### Finding the share of Ni replaced by Co that gives MnNi6Pt (Fm-3m) a chosen formation energy

At which share of Ni replaced by Co does the formation energy of MnNi6Pt (Fm-3m) reach −0.031 eV/atom, within 0.005 eV/atom? Calculations with MACE-MPA-0 in MACE answer this. Calculations are available only at 0, 33.3, 66.7, 83.3 and 100 %.

The first run is made at 83.3 %. The result is −0.016 eV/atom.

The result is too high. A second run at 66.7 % shows the direction. It gives −0.030 eV/atom. This is close enough to the target. The search took two runs in all.